Here the goal is a band gap of 3.74 eV for HfO2 (P4_2/nmc), to within 0.04 eV, by adjusting the thickness of a film with (100) faces. I did the calculations with PBEsol in Quantum ESPRESSO. The only settings I can do runs at are 5.3, 8.9, 12.4 and 16 Å.

My first run was at 8.9 Å, which gives 3.25 eV. That is too low, and one run doesn't tell me which way to go, so I made a second run at 12.4 Å. It gives 3.65 eV. Right direction, not far enough. Going on to 16 Å gives 3.74 eV. This is close enough to 3.74 eV, so no further runs were needed.